This record follows a search for the biaxial strain in the (001) plane that brings the mean nearest-neighbour distance of ZrNbPb2O6 (P4mm) to 2.078 Å, within 0.002 Å. All runs used PBEsol in VASP 6.6.1. Results can be looked up for the settings -1.2, 0, +1.2 and +2.4 %, but not for any intermediate setting.

At 0 %, the first run gives 2.086 Å.

Given that the value is too high and that stretching a crystal usually moves its atoms apart, the appropriate next setting is −1.2 %. It yields 2.079 Å. With this result the target of 2.078 Å is met, and the search ends.